**Pressure and the mean nearest-neighbour distance of MoTeO6 (P4/mmm)**

At which pressure does the mean nearest-neighbour distance of MoTeO6 (P4/mmm) reach 1.886 Å, within 0.003 Å? PET-OMat-S calculations in UPET are used to find out. Runs are available only at 0, 5, 10 and 20 GPa.

We begin at 0 GPa and obtain 1.903 Å. Because pressure usually brings the atoms closer together, a value that is too high calls for a move toward 10 GPa. That run gives 1.873 Å. From the last two runs, a straight line places the target at roughly 5.7 GPa, so the nearest available setting, 5 GPa, is run next and gives 1.887 Å. The search is complete after three runs, since this value is within the tolerance.